### Search over pressure for a chosen density of GaP (wurtzite)

For GaP (wurtzite), the pressure is sought at which the density comes to 4.085 g/cm³ (within 0.005 g/cm³). Calculations with SevenNet-0 in SevenNet 0.13.0 were used for this. Calculations can be carried out at 0, 0.5, 1, 1.5 and 2 GPa only.

The first run, at 0 GPa, gives 4.005 g/cm³.

The value so far is too low. Since pressure raises the density, the next run uses 0.5 GPa, which gives 4.033 g/cm³.

A straight line through the last two runs reaches the target at about 1.43 GPa. The nearest available setting is 1.5 GPa, which gives 4.087 g/cm³.

The result is close enough to the target of 4.085 g/cm³, and three runs were needed in total.